Calculations with PBEsol in VASP 6.6.1 are used to answer one question: at which strain along [111] under uniaxial stress does Al3Co (Cu3Au type) reach a density of 4.31 g/cm³, within 0.01 g/cm³? Only a fixed set of settings can be run: -2.4, -1.2, 0, +1.2 and +2.4 %.

The search begins at 0 %, and this run gives 4.36 g/cm³. Here the result is too high. Since stretching a crystal usually lowers its density, we can tell where to look rather than guess. The next run uses +1.2 %, and it yields 4.34 g/cm³. The last two runs define a straight line. It meets the target at about +3.0 %, so we take the nearest setting, +2.4 %. The result is 4.31 g/cm³. The result lies within the tolerance, so no further runs are needed.